At which pressure does the c-axis Drude plasma energy of VB2 (P6/mmm) come to 7.044 eV, within 0.020 eV? This was determined from r2SCAN calculations in the unnamed code. Only the settings 0, 5, 10 and 15 GPa are accessible in the present set of runs.

We started at 0 GPa, which gives 6.820 eV. 10 GPa was tried next, because the first run, made at the end of the range of settings, gave a value that was too low and left candidates on one side only. It gave 7.003 eV.

That step was correct in direction but too short. At 15 GPa, further on, the result is 7.091 eV. Between the adjacent settings 10 GPa and 15 GPa the result passes through the target of 7.044 eV, yet neither falls within the tolerance. 10 GPa gives the nearest value, 7.003 eV. Interpolating linearly, the target would be met at about 12.3 GPa.